We look for the pressure that brings the volume per atom of TaCrC2 (P-6m2) to 10.7 Å³, allowing a deviation of 0.1 Å³. The runs are CHGNet 0.3.0 calculations carried out in the chgnet package. Calculations are available only at 0, 5, 10 and 20 GPa, so the answer has to be chosen from among these settings.

We begin at 0 GPa and obtain 11.5 Å³. As the value we have is too high, we use the fact that pressure lowers the volume per atom to decide where to go next. This points to 5 GPa, for which the calculation gives 11.4 Å³. Since the last step helped without reaching the target, we continue in the same direction to 20 GPa. The result is 10.8 Å³. This meets the target of 10.7 Å³ within the tolerance, which ends the search.